Using VASP and G0W0@PBE, we search for the strain along [001] under uniaxial stress at which AlAs (zinc blende) reaches a minimum direct gap of 2.53 eV within 0.01 eV. All geometries come from an earlier relaxation with PBE. Calculations are available only at the following settings: 0, +1.5, +3 and +4.5 %.

The first run, at 0 %, gives 2.71 eV. Here the first result is too high, and it came from an extreme setting. That leaves settings on one side only. Taking +1.5 % next, we obtain 2.62 eV. Next, a straight line through the two latest points suggests about +3.0 %. The nearest available choice, +3 %, yields 2.53 eV. With this result inside the tolerance, the search ends after three runs.

All of the runs discussed in the steps above are summarised in the table that follows, in the order they were made.

```
strain (%)  minimum direct gap (eV)
0                              2.71
1.5                            2.62
3                              2.53
```